Goal: a mean nearest-neighbour distance of 2.67 Å for Li4Cu3Au3Ge2 (Cm), within 0.01 Å, set by biaxial strain in the (010) plane. All runs are PBE calculations in GPAW 26.7.0. The answer must come from runs at 0, +1.2, +2.4 and +3.6 %, since these are the only settings that can be computed.

A first calculation at +3.6 % yields 2.69 Å. The value is too high. Since stretching a crystal usually moves its atoms apart, the next run uses +2.4 %, which gives 2.67 Å. With this result inside the tolerance, the search ends. It took two runs.